**Selecting from films that contain tungsten by density of states near the Fermi level**

Here we search 12 films that contain tungsten for a density of states near the Fermi level of 0.888 states/eV per atom within 0.030 states/eV per atom. We run PBE calculations in VASP, one candidate after the other.

Earlier calculations provide the mean nearest-neighbour distance for all candidates, listed here.

```
candidate      crystal structure    film  mean nearest-neighbour distance (Å)
PdWSi(010)                  Pnma   3.6 Å                                 2.42
WMo(110)                  P4/mmm   4.5 Å                                 2.58
W3Mo(010)                   Immm   9.0 Å                                 2.69
W3Si5Ge(010)                Fmm2  20.7 Å                                 2.57
AlWCN(11-20)                P3m1   4.7 Å                                 1.90
TaW2Mo2(010)                Fmm2   6.8 Å                                 2.71
VWO4(100)                   Cmmm  10.0 Å                                 1.91
W2MoSi6(001)                Immm   4.8 Å                                 2.56
TiNi4W(100)                 C2/m   7.8 Å                                 2.53
TiWSi4(110)                 F222   4.1 Å                                 2.56
WMoSb2(11-20)              P-6m2   3.6 Å                                 2.78
TiWN(11-20)                 P3m1   7.5 Å                                 2.04
```

Earlier results for films that contain tungsten suggest a trend: a larger mean nearest-neighbour distance usually comes with a higher density of states near the Fermi level. The choice of candidates follows this trend.

1. For WMo(110), our first candidate, the calculation gives 0.969 states/eV per atom.
2. The result is above the target, so the next candidate should have a smaller mean nearest-neighbour distance. We take W2MoSi6(001), whose mean nearest-neighbour distance is 2.56 Å, and get 0.893 states/eV per atom.

This result agrees with 0.888 states/eV per atom within the tolerance, and the search ends with this crystal after two runs.